This section records a search for the pressure that brings the density of Ag (fcc) to 10.71 g/cm³, with a tolerance of 0.03 g/cm³. All runs use PBE+D3(BJ) in VASP. Calculations are available only at the following settings: 0, 1.5, 3, 4.5 and 6 GPa.

The first setting tried is 6 GPa, and the value there is 11.15 g/cm³. The next run uses 3 GPa and gives 10.90 g/cm³. This choice follows from the value so far being too high, since pressure raises the density. The change was in the right direction but too small. Going on to 1.5 GPa gives 10.77 g/cm³. The last step went the right way but not far enough, so the next run is at 0 GPa. It gives 10.63 g/cm³. The target of 10.71 g/cm³ is bracketed by the neighbouring settings 0 GPa and 1.5 GPa, but neither result lies within the tolerance. The closest is 1.5 GPa, which gives 10.77 g/cm³. A linear interpolation between the two results suggests that the target would be reached at around 0.9 GPa. No setting is therefore selected.